We look for a crystal among 10 crystals that contain barium whose formation energy is -1.941 eV/atom, to within 0.050 eV/atom. Each candidate is calculated separately with r2SCAN, using the unnamed plane-wave code.

Earlier calculations already give the mean nearest-neighbour distance for every candidate. These values are collected in the following table.

| candidate | structure | mean nearest-neighbour distance (Å) |
|---|---|---|
| BaSrPb2O6 | Cmmm | 2.267 |
| Ba3Cu4PbTe8 | I4mm | 2.798 |
| Ba5SeS4 | C2/m | 3.211 |
| BaZr2SnO6 | Pmm2 | 2.154 |
| Ba2MoO4 | I4/mmm | 2.226 |
| Ba2TaInO6 | P4/mmm | 2.181 |
| Ba6NO3F2 | C2/m | 2.724 |
| Ba3Tl2O6 | I4/mmm | 2.300 |
| BaCaZr2O6 | P4/mmm | 2.236 |
| Ba3ZrRu2O9 | P-3m1 | 2.179 |

For crystals that contain barium, earlier results indicate that the formation energy is mostly higher when the mean nearest-neighbour distance is larger. The next candidate is chosen with this in mind.

Run 1: Ba3ZrRu2O9, which gives -2.571 eV/atom. Since we are below the target, we move to a larger mean nearest-neighbour distance. BaSrPb2O6, at 2.267 Å, gives -1.892 eV/atom. This value matches the target of -1.941 eV/atom, so the crystal is the one sought, and we stop here.